At which pressure does the volume per atom of Ga2Fe3Co3C (P4mm) reach 10.99 Å³, within 0.02 Å³? We answer this with PBE calculations in Quantum ESPRESSO. Calculations can be done at 0, 1.5, 3, 4.5 and 6 GPa only, which sets the resolution of the answer.

We start at 0 GPa and obtain 11.17 Å³. So far the result is too high. It is known that pressure lowers the volume per atom. This points to 1.5 GPa as the next setting, which yields 11.08 Å³.

A linear estimate from the last two runs puts the target near 3.0 GPa. We run at 3 GPa, the closest available setting, and obtain 11.00 Å³. This is within the tolerance, so the search stops here.